**Screening crystals that contain palladium for a chosen value of maximum atomic spin moment**

I looked for a crystal among 13 crystals that contain palladium whose maximum atomic spin moment is 3.01 μB, allowing 0.10 μB either way, using PBE in Quantum ESPRESSO 7.5 on one candidate at a time. Earlier calculations give the following density of states near the Fermi level for the candidates:

| candidate | structure | DOS within 0.2 eV of the Fermi level (states/eV per atom) |
|---|---|---|
| FeCoPd2 | Cm | 0.8 |
| Mn2Fe2Ni3Pd | Pmmm | 1.0 |
| MnFePdPt | P4mm | 1.1 |
| Co4Pd | Cmcm | 0.9 |
| Ni4PdPt | R-3m | 1.7 |
| ZrFePd | Imma | 1.1 |
| InCoAgPd3 | P3m1 | 1.0 |
| FePd3 | I4/mmm | 0.7 |
| Ni3Pd | C2/m | 1.7 |
| CoNi2Pd | R3m | 1.3 |
| ScCoPd | Imma | 0.9 |
| Ni5Pd | P-6m2 | 2.1 |
| Co2PdPt | P4/mmm | 1.2 |

In earlier results for crystals that contain palladium, the density of states near the Fermi level and the maximum atomic spin moment mostly move in opposite directions, with a higher density of states near the Fermi level usually meaning a smaller maximum atomic spin moment. This guides my choice.

The first candidate is Ni3Pd, and its maximum atomic spin moment comes out as 0.80 μB. That is too low, so I take a crystal with a lower density of states near the Fermi level: FeCoPd2, with 0.8 states/eV per atom. It gives 3.01 μB. I stopped here, since this crystal fits the target of 3.01 μB.